For WGe2 (I4/mmm), we look for the thickness of a film with (001) faces at which the surface energy comes to 1.402 J/m², within 0.005 J/m². Each run is a calculation with PBE in PySCF. Calculations are available only at the following settings: 4.1, 8.3, 12.4 and 16.6 Å.

At 4.1 Å, the first calculation gives 1.370 J/m². Since the first run already sat at one end of the range of settings and its value was too low, the remaining candidates all lie on one side of it. Of these, 12.4 Å comes next, and it gives 1.446 J/m². One of the runs at 4.1 Å and 12.4 Å is above the target and the other below, so 8.3 Å, between them, comes next. It gives 1.405 J/m². The search therefore ends after three runs, since the result is within the tolerance.

For reference, the runs described above are collected in the following table, in the order they were carried out.

```
thickness (Å)  surface energy (J/m²)
4.1                            1.370
12.4                           1.446
8.3                            1.405
```